Calculations with PBEsol in VASP determine the biaxial strain in the (001) plane at which the volume per atom of MgSe (zinc blende) comes to 25.89 Å³, within 0.04 Å³. Calculations are available only at -3, -1.5, 0, +1.5 and +3 %.

First run: 0 %, with 26.14 Å³.

Because stretching a crystal usually gives it more volume, a value that is too high calls for a move to −3 %. That setting gives 25.60 Å³.

A linear estimate from the last two runs puts the target near −1.4 %. The closest setting available is −1.5 %, which gives 25.90 Å³.

The result is within the tolerance, so the search stops here, after three runs.